The target is a lattice parameter a of 3.8191 Å for NiRuSi4 (R-3m), within 0.0040 Å. I varied the pressure and calculated each setting with PBEsol in GPAW 26.7.0. At the moment the only settings I can compute are 0, 3, 6 and 12 GPa.

I started at 0 GPa. That gives 3.8663 Å. Right now the value is too high. Since pressure usually shortens the lattice parameters, I moved to 6 GPa. The value there is 3.8171 Å. That is within the tolerance, so the search stops here.